Task: find the pressure at which SiC (zinc blende) has an isotopically pure lattice thermal conductivity at 300 K of 566 W/(m K) (tolerance 20 W/(m K)). Calculations are run with PBEsol in ABINIT 10.8.3. Only the settings 0, 5, 10 and 15 GPa are available for calculation.

The first run is made at 0 GPa. Result: 540 W/(m K).

10 GPa was chosen next, because the first run, made at one end of the range, had given a value that was too low and left settings on only one side. It gave 693 W/(m K).

The runs at 0 GPa and 10 GPa lie on either side of the target, so 5 GPa is tried. 615 W/(m K) is obtained.

No setting meets the tolerance. The target of 566 W/(m K) lies between the results for 0 GPa and 5 GPa, which are neighbouring settings, but neither result is close enough. The closest is 0 GPa, with 540 W/(m K). A straight line between the two results reaches the target at about 1.7 GPa.